The question addressed here is at which biaxial strain in the (0001) plane the volume per atom of In2S3 (R-3m) equals 22.45 Å³ to within 0.04 Å³. Calculations with PBE+D3(BJ) in VASP 6.6.1 are used to answer it. The available runs are restricted to the settings -1.5, -0.75, 0, +0.75 and +1.5 %.

The search starts at 0 %, where the result is 22.09 Å³.

The last value was too low. Because stretching a crystal usually gives it more volume, the search continued at +1.5 %, where the value is 22.45 Å³.

This meets the target within the tolerance, and the search is concluded.